Among 15 films with (100) faces that contain nickel, we look for one with a density of states near the Fermi level of 0.55 states/eV per atom, to within 0.03 states/eV per atom. Each candidate is calculated in turn, with r2SCAN in the unnamed plane-wave code. Earlier calculations give us the mean nearest-neighbour distance of every candidate, listed below.

| candidate | crystal structure | film | mean nearest-neighbour distance (Å) |
|---|---|---|---|
| NiPdSiGe(100) | Pmn2_1 | 6.7 Å | 2.313 |
| LuNi2Ge2(100) | I4/mmm | 4.0 Å | 2.358 |
| La2InNi2(100) | P4/mbm | 15.0 Å | 2.696 |
| NiSi(100) | Pmmn | 17.7 Å | 2.308 |
| MnGaNi2(100) | – | 8 Å, Mn at the surface | 2.465 |
| NiRuSiSn(100) | Pmn2_1 | 7.4 Å | 2.332 |
| Ni3Sn(100) | Pmmn | 4.2 Å | 2.486 |
| LuNi2B2C(100) | I4/mmm | 6.9 Å | 1.815 |
| Ta2Ni3(100) | P4/nmm | 7.8 Å | 2.494 |
| Y2Ni2Ge(100) | Immm | 6.1 Å | 2.550 |
| NiSi2(100) | I4/mcm | 5.5 Å | 2.266 |
| VNi2(100) | Immm | 7.5 Å | 2.385 |
| YNi2B2C(100) | I4/mmm | 7.0 Å | 1.825 |
| Zr2Ni5Pd5Si5Ge3(100) | – | 8 Å, Zr at the surface | 2.375 |
| YNi2Ge2(100) | I4/mmm | 8.1 Å | 2.427 |

For films with (100) faces that contain nickel, earlier results suggest a simple rule: a larger mean nearest-neighbour distance mostly means a higher density of states near the Fermi level. We follow it here. The first candidate is LuNi2B2C(100), and its density of states near the Fermi level comes out as 0.46 states/eV per atom. Since the result is below the target, we pick YNi2B2C(100), with a larger mean nearest-neighbour distance of 1.825 Å. Result: 0.45 states/eV per atom. YNi2B2C(100) does not follow the rule of thumb, as its result lies further from the target. So the mean nearest-neighbour distance alone does not settle it, and we continue. Since the result is below the target, we pick NiSi2(100), with a larger mean nearest-neighbour distance of 2.266 Å. Result: 0.28 states/eV per atom. The result for NiSi2(100) moved away from the target, against the rule of thumb, so the mean nearest-neighbour distance is not all that counts. We carry on with the search. Since the result is below the target, we pick MnGaNi2(100), with a larger mean nearest-neighbour distance of 2.465 Å. Result: 0.56 states/eV per atom. This crystal meets the target, and we stop after four runs.